Target: a volume per atom of 16.985 Å³ for Ba3SrNb2O9 (P6_3/mmc), within 0.030 Å³. Calculations with r2SCAN in VASP 6.6.1 search over biaxial strain in the (0001) plane. Available settings for runs: 0, +1, +2 and +3 %, and none in between.

The first run, at +1 %, gives 16.833 Å³. It is known that stretching a crystal usually gives it more volume. With the current value too low, the next setting is +3 %, giving 17.170 Å³. On a straight line through the last two points, the target lies at about +1.9 %. A run at the nearest setting, +2 %, gives 17.006 Å³. The result lies within tolerance, and the search is complete after three runs.